For TaNbTl2S5O (Pmmm), the question is which pressure brings the volume per atom to 20.367 Å³ within 0.030 Å³. Calculations with PBEsol in VASP 6.6.1 were used to find out. For this part of the report, the only settings that could be modelled were 0, 1, 2 and 3 GPa.

The search began with a run at 0 GPa, giving 20.778 Å³. It is known that pressure lowers the volume per atom. As the result up to this point was too high, this pointed towards 1 GPa, which gave 20.572 Å³. A straight line through the last two runs reaches the target at about 2.0 GPa. The nearest available setting is 2 GPa, which gives 20.377 Å³. This is close enough to 20.367 Å³ to meet the tolerance, and so the search ended.